### The biaxial strain in the (0001) plane at which TaVC2 (R-3m) reaches a target Fermi velocity

This section describes how I searched for the biaxial strain in the (0001) plane at which the Fermi velocity of TaVC2 (R-3m) equals 4.797 ×10⁵ m/s within 0.007 ×10⁵ m/s, with calculations at the optB86b-vdW level in VASP 6.6.1. Before these calculations, I relaxed all structures with PBE. Only -0.5, 0, +0.5 and +1 % can be used as settings.

At +0.5 %, the first calculation yields 4.701 ×10⁵ m/s.

Because the result is too low and a single point gives no direction, the next run was at −0.5 %. It yields 4.795 ×10⁵ m/s.

The value is within the tolerance, so the search was complete after two runs.